Control of volume per atom in Zr3CN (R-3) by strain along [0001] under uniaxial stress

Using r2SCAN in VASP 6.6.1, runs at several settings of the strain along [0001] under uniaxial stress are made until the volume per atom of Zr3CN (R-3) lies within 0.010 Å³ of 14.973 Å³. The available settings are limited to -1.6, -0.8, 0, +0.8 and +1.6 %.

At +1.6 %, the first run yields 15.103 Å³. Given that stretching a crystal usually gives it more volume and that the present value is too high, the next run uses +0.8 %. Its result is 15.040 Å³.

A straight line through the two latest runs meets the target at roughly −0.05 %. The next run is therefore at 0 %, the nearest available setting, giving 14.978 Å³. This run is within the tolerance, and the search concludes after three runs.

Each run described above appears in the table below, in the order in which it was made.

| strain (%) | volume per atom (Å³) |
|---|---|
| 1.6 | 15.103 |
| 0.8 | 15.040 |
| 0 | 14.978 |